### Finding the pressure that gives ZrTiN2 (P4/mmm) a chosen Fermi velocity

The question is which pressure brings the Fermi velocity of ZrTiN2 (P4/mmm) to 7.366 ×10⁵ m/s, within 0.008 ×10⁵ m/s. Calculations with PBEsol in VASP answer it. The available settings are 0, 1.5, 3 and 6 GPa. No others can be run.

First setting: 0 GPa. Result: 7.320 ×10⁵ m/s. The first setting lay at the edge of the range. The resulting value was too low. The search could only continue in one direction. It continued with 1.5 GPa. The value there is 7.362 ×10⁵ m/s. The result lies within the tolerance. No further runs are needed.